This brief looks among 11 crystals that contain sulfur for one with a mean nearest-neighbour distance of 2.5313 Å, with a tolerance of 0.0200 Å. Runs use PBE+D3 in CP2K, one candidate at a time. The table shows the mean atomic mass, which is known for all candidates.

| candidate | structure | mean atomic mass (u) |
|---|---|---|
| BiSBr | Pnma | 106.98 |
| Bi2S2O | P4/nmm | 99.62 |
| Zn5Hg2TeS6 | R3m | 74.86 |
| GaCuS2 | I-42d | 49.35 |
| MgZn5S6 | P3m1 | 45.30 |
| Sn4SeS7 | P3m1 | 64.85 |
| CuAg2TeS3I | Cm | 78.75 |
| NaTlSb2S4 | C2/m | 74.89 |
| NaAlS2 | I4_1/amd | 28.52 |
| Ba2S3 | I4_1md | 74.17 |
| SO3 | R-3c | 20.01 |

Among crystals that contain sulfur, a higher mean atomic mass has mostly gone with a larger mean nearest-neighbour distance in earlier results. This guides which candidate I try next.

First, CuAg2TeS3I: 2.4180 Å. The result is below the target. Next is Bi2S2O, whose mean atomic mass is higher at 99.62 u. It gives 2.5350 Å. The result is close enough to 2.5313 Å. I take this crystal as the answer.